Using VASP at the PW91 level, I search for the biaxial strain in the (100) plane that brings the band gap of SiGe3O8 (P2/m) to 1.569 eV, with a tolerance of 0.020 eV. I could only run calculations at -1, 0, +1 and +2 %, so the answer is restricted to these settings.

At 0 %, the first calculation yields 1.712 eV. This is too high, and a single run does not show which direction to take, so I run a second calculation at +2 %. It gives 1.419 eV.

The last two runs, joined by a straight line, put the target at roughly +1.0 %. At +1 %, the nearest available setting, I find 1.560 eV. The run at +1 % gives 1.560 eV and thus meets the target. In total, I needed three runs.

The table below lists all runs described above, in the order in which I performed them.

```
strain (%),band gap (eV)
0,1.712
2,1.419
1,1.560
```